# Which of the germanium-doped crystals has the substitution energy we are after?

Which of 12 germanium-doped crystals has a substitution energy of 3.53 eV, within 0.20 eV? To find out, we calculate the substitution energy with MACE-MPA-0 in MACE, one candidate at a time. The change in volume per atom of every candidate is known from previous calculations. Here they are:

| candidate | crystal structure | defect | change in volume (%) |
|---|---|---|---|
| CaLaAlO4 | I4mm | Ge-doped, cell of 35 atoms | 0.92 |
| Ga6PN5 | P3m1 | Ge-doped, cell of 36 atoms | 4.92 |
| AlInP2 | P-4m2 | Ge-doped, cell of 32 atoms | 0.54 |
| Mg2InPN4 | Pmn2_1 | Ge-doped, cell of 64 atoms | −1.09 |
| AlBN2 | P-4m2 | Ge-doped, −1% biaxial strain in the (001) plane, cell of 32 atoms | 0.10 |
| Sc2Al3InN6 | P31m | Ge-doped, cell of 36 atoms | 5.10 |
| NaSn2 | C2/m | Ge-doped, cell of 24 atoms | −1.68 |
| Ga2Mo2C | P6_3/mmc | Ge-doped, cell of 40 atoms | −0.20 |
| ScBO3 | R-3c | Ge-doped, cell of 40 atoms | 0.68 |
| La3Sn4 | Cmcm | Ge-doped, cell of 28 atoms | −1.25 |
| Al2In4Sb3As3 | P3m1 | Ge-doped, cell of 36 atoms | −1.11 |
| Ga2InN3 | P3m1 | Ge-doped, cell of 36 atoms | 0.44 |

Among germanium-doped crystals, a larger change in volume per atom has mostly gone together with a higher substitution energy in earlier results. That helps decide which candidate to try. We start with Ge-doped Ga6PN5, which comes out at 3.97 eV. The value lies above the target. A crystal with a smaller change in volume per atom should help, so Ge-doped CaLaAlO4 (0.92 %) is next, giving 4.52 eV. So Ge-doped CaLaAlO4 went the wrong way. The rule of thumb does not always hold, and the change in volume per atom is only part of the picture. Since the value exceeds the target, the next candidate is Ge-doped Ga2Mo2C, whose change in volume per atom is smaller at −0.20 %. Its result is −0.01 eV. Drawing a straight line through the last two points suggests a change in volume per atom of roughly 0.68 %. The nearest remaining candidate is Ge-doped ScBO3 (0.68 %), which gives 3.66 eV. That matches the target of 3.53 eV, so this crystal is the one the search was after.